Among 15 crystals of space group P3m1, I wanted to find one with an effective hole mass of 0.60 mₑ, allowing 0.03 mₑ. Rather than calculating all of them, I computed the effective hole mass with PBE in VASP 6.6.1 for one candidate after another.

I begin with the minimum direct gap of the candidates, known from earlier calculations and given in the table below.

```
candidate    minimum direct gap (eV)
AlGa5As5P                       0.49
LiYTeO                          0.64
CsAu3SbCl                       0.91
SrLiLaZr3O9                     3.45
MgZn3Se4                        1.34
Zn2CdS3                         1.39
RbLiS2                          1.21
YAl2InN4                        1.40
Zn5CdSe2S4                      1.28
Tl3BiSbCl9                      2.76
MgGePN                          1.79
GaB2PN2                         1.15
Al2Ga3In3P8                     0.81
Al2Ga3InP6                      1.12
SiSnP2                          1.32
```

Among crystals of space group P3m1, a larger minimum direct gap has mostly gone together with a larger effective hole mass in earlier results, and I let this guide my choice.

1. For Al2Ga3InP6, the first candidate, I obtain 0.32 mₑ.
2. Too low. The next choice is therefore MgGePN, with a larger minimum direct gap of 1.79 eV. Its result is 0.33 mₑ.
3. This is too low, so I turned to a crystal with a larger minimum direct gap: Tl3BiSbCl9, whose minimum direct gap is 2.76 eV. It gives 0.88 mₑ.

In all, I made three runs in this search. On the evidence of those runs and of the rule by which candidates were chosen, the crystal I was seeking should have a minimum direct gap between 1.79 eV and 2.76 eV, but no candidate left untried lies in that interval. The closest value among my results was 0.33 mₑ, obtained for MgGePN.